### Finding the biaxial strain in the (0001) plane that gives AlN (wurtzite) a target band gap

The question is at which biaxial strain in the (0001) plane the band gap of AlN (wurtzite) reaches 3.71 eV, within 0.04 eV. I answered it with PBE calculations in SIESTA 5.4.2. The choice is limited to -2, -1, 0, +1 and +2 %, so any answer has to be one of those.

At 0 % the result is 4.13 eV. Too high, but a single run doesn't show the trend. A second run at +2 % gives 3.71 eV. That meets the target within the tolerance, and the search ends here.